The question for this part of the work was at what biaxial strain in the (0001) plane the strain normal to the plane of GaInAsP (P3m1) comes to 1.226 %, within 0.100 %. We answered it with PBEsol calculations in VASP 6.6.1. The set of settings we were able to run comprises -2.4, -1.2, +1.2 and +2.4 % and nothing else.

The search opened with a run at -1.2 %, which gave 0.570 %. The value obtained so far was too low, and since a crystal that is stretched in a plane usually gets thinner across it, the search moved to -2.4 %, which gave 1.167 %. Since this is within the tolerance, the search was complete.